# Required pressure for a target lattice parameter a in Si3GeC2 (C222)

We need the pressure that brings the lattice parameter a of Si3GeC2 (C222) to 4.6267 Å, within 0.0040 Å. Runs are made with PET-OMAD-S in UPET. Results can be obtained only for 0, 3, 6 and 9 GPa.

Run 1 at 0 GPa gives 4.7192 Å. The value so far is too high. Since pressure usually shortens the lattice parameters, the next setting is 6 GPa. It gives 4.6571 Å. By a straight line through the last two results, the target lies at about 8.9 GPa. Closest setting: 9 GPa. It gives 4.6292 Å. The result is close enough to 4.6267 Å. The search ends here, after three runs.